**Candidates from crystals of space group P-3m1 with a required formation energy**

The question here is which of 9 crystals of space group P-3m1 has a formation energy of -2.7919 eV/atom, within 0.1000 eV/atom. The formation energy is calculated one candidate at a time with SevenNet-l3i5 in SevenNet 0.13.0. The following table lists the mean nearest-neighbour distance of each candidate, taken from earlier calculations.

```
candidate   mean nearest-neighbour distance (Å)
La2Te2S                                  3.1089
Zn2Fe3Au                                 2.5345
Hf2AlW2C3                                2.2844
LaLuAl2O6                                1.9513
HfSiO4                                   1.7459
Ca4Nb2O9                                 2.1030
Ca3Nb2SnO9                               2.1139
MgZn2Au3                                 2.7558
ZrAlWC                                   2.3482
```

The choice of candidates is guided by earlier results for crystals of space group P-3m1, in which a larger mean nearest-neighbour distance mostly came with a higher formation energy.

The first candidate is Zn2Fe3Au, and its formation energy comes out as 0.0226 eV/atom.

The result lies above the target. We therefore move to a smaller mean nearest-neighbour distance and calculate HfSiO4 (1.7459 Å), which yields -2.9112 eV/atom.

To bring the value up, we go to a larger mean nearest-neighbour distance. The candidate LaLuAl2O6, at 1.9513 Å, gives -3.1808 eV/atom.

Contrary to the rule of thumb, LaLuAl2O6 lies further from the target than before. So the mean nearest-neighbour distance does not decide alone, and we go on. Since the value is too low, the next candidate is Ca4Nb2O9, with a larger mean nearest-neighbour distance of 2.1030 Å. Its result is -2.7643 eV/atom.

This is the crystal that was looked for, so the search ends here.